We screened 10 crystals that contain silicon for a density of states near the Fermi level of 0.360 states/eV per atom, within 0.010 states/eV per atom, by calculating one candidate at a time with rev-vdW-DF2 in Quantum ESPRESSO. The table below gives the known mean atomic mass of each candidate.

```json
[
  {"candidate": "ZrSi4Ge2C3", "structure": "R3m", "mean atomic mass (u)": 38.5},
  {"candidate": "CdSiNCl", "structure": "P3m1", "mean atomic mass (u)": 47.5},
  {"candidate": "BeSiN2", "structure": "P-6m2", "mean atomic mass (u)": 16.3},
  {"candidate": "BeAu2SiC2", "structure": "P-6m2", "mean atomic mass (u)": 75.8},
  {"candidate": "BeSiP2", "structure": "P-6m2", "mean atomic mass (u)": 24.8},
  {"candidate": "Si3SnC2", "structure": "P3m1", "mean atomic mass (u)": 37.8},
  {"candidate": "BeIn2SiC2", "structure": "P-6m2", "mean atomic mass (u)": 48.5},
  {"candidate": "TaSiSnC", "structure": "R3m", "mean atomic mass (u)": 84.9},
  {"candidate": "BeSiAs2", "structure": "P-6m2", "mean atomic mass (u)": 46.7},
  {"candidate": "Ta2Si3GeC4", "structure": "P3m1", "mean atomic mass (u)": 56.7}
]
```

Among crystals that contain silicon, a higher mean atomic mass had mostly gone with a higher density of states near the Fermi level in earlier results, and this was used to select the next candidate.

The calculation for Si3SnC2, the first candidate, yielded 0.264 states/eV per atom. As the result was too low, BeIn2SiC2 followed, with a higher mean atomic mass of 48.5 u. It gave 0.221 states/eV per atom. The value for BeIn2SiC2 did not follow the rule of thumb and lay further from the target. The mean atomic mass alone thus did not decide the outcome, and the search proceeded. As the result was too low, BeAu2SiC2 followed, with a higher mean atomic mass of 75.8 u. It gave 0.366 states/eV per atom. This crystal was therefore identified as the one sought, and the search ended after three runs.